## Tuning the extinction coefficient at 589 nm of Mg2Si (antifluorite) by share of Mg replaced by Cd

Using PBEsol in VASP 6.6.1, we looked for the share of Mg replaced by Cd at which the extinction coefficient at 589 nm of Mg2Si (antifluorite) comes to 3.9, allowing a deviation of 0.1. The available runs are restricted to 0, 12.5, 62.5 and 100 %, and intermediate settings were not computed.

The search began at 0 %, where the value is 1.3. With the first run at an extreme setting giving too low a value, there was only one way to go, and 12.5 % was run next, giving 1.7. The last step helped but did not go far enough, so 62.5 %, further along, came next and gave 3.6. Since the value moved toward the target without reaching it, we went on to 100 %, which yields 3.9. This is within the tolerance, which ends the search after four runs.